# Picking one of the films with (10-10) faces that contain nitrogen by its minimum direct gap

I searched 13 films with (10-10) faces that contain nitrogen for one with a minimum direct gap of 1.56 eV, allowing 0.08 eV either way. The minimum direct gap of each candidate came from a separate PBE calculation in VASP 6.6.1. Here is the mean nearest-neighbour distance of each candidate, taken from earlier calculations:

```
candidate           crystal structure                     film  mean nearest-neighbour distance (Å)
AlGa5N6(10-10)                   P31m                    4.8 Å                                 1.88
Sc2GaN3(10-10)                  P-3m1                   10.9 Å                                 2.07
Al5GaN6(10-10)                   P31m                   14.1 Å                                 1.87
GaN(10-10)                   wurtzite                    8.4 Å                                 1.89
ScAl2Ga3N6(10-10)                P31m                   14.6 Å                                 1.91
Ga3AlN4(10-10)                      –  11 Å, Al at the surface                                 1.89
AlGa2In3N6(10-10)                P31m                   15.2 Å                                 1.97
Al4GaN5(10-10)                      –  14 Å, Ga at the surface                                 1.87
ScAl4N5(10-10)                      –  14 Å, Sc at the surface                                 1.91
MgZrN2(10-10)                    R-3m                    4.7 Å                                 2.05
ScAlN2(10-10)                    R-3m                    5.3 Å                                 1.91
Al4InN5(10-10)                      –  14 Å, In at the surface                                 1.91
Lu2Sc4Al3N9(10-10)                  –   8 Å, Lu at the surface                                 2.03
```

Among films with (10-10) faces that contain nitrogen, a larger mean nearest-neighbour distance has mostly gone with a smaller minimum direct gap in earlier results. I used that to guide the choice. I started with Al5GaN6(10-10), which gives 2.88 eV. Too high, so the next choice is a crystal whose mean nearest-neighbour distance is larger. That is AlGa2In3N6(10-10), at 1.97 Å, and it comes out at 0.69 eV. Since the value falls short, the next candidate is GaN(10-10), whose mean nearest-neighbour distance of 1.89 Å is smaller. The result is 1.54 eV. This crystal is the answer, since its result is within the tolerance of the target.